Which of 12 crystals that contain tantalum has a formation energy of -0.830 eV/atom, within 0.100 eV/atom? The formation energy is calculated with SevenNet-l3i5 in SevenNet for one candidate at a time.

The following table reports the mean nearest-neighbour distance of each candidate from earlier calculations.

| candidate | mean nearest-neighbour distance (Å) |
|---|---|
| Ta3NbO10 (Cm) | 1.9496 |
| YTaO4 (P2_1) | 2.0465 |
| Li2TaNbO6 (C2) | 2.0043 |
| TaVS5 (I4mm) | 2.2226 |
| SrCaTa2O6 (P4/mmm) | 2.1889 |
| HfTa3NbC5 (I4mm) | 2.2335 |
| Na3Ta2NbB2O12 (Amm2) | 1.8379 |
| Ta2MnFe (P4/mmm) | 2.6221 |
| KLiTaNbO6 (F-43m) | 2.1662 |
| TaNb3Co8 (R3m) | 2.5017 |
| HfTaC2 (P4/mmm) | 2.2727 |
| SrLi2TaNbO7 (Cmmm) | 2.0543 |

Among crystals that contain tantalum, a larger mean nearest-neighbour distance mostly goes with a higher formation energy, according to earlier results. The search makes use of this. The calculation for Ta3NbO10, taken first, yields -2.759 eV/atom. This result is too low, so the next candidate has a larger mean nearest-neighbour distance: HfTaC2, with 2.2727 Å. It gives -0.845 eV/atom. The crystal therefore meets the requirement, and no further candidate is examined.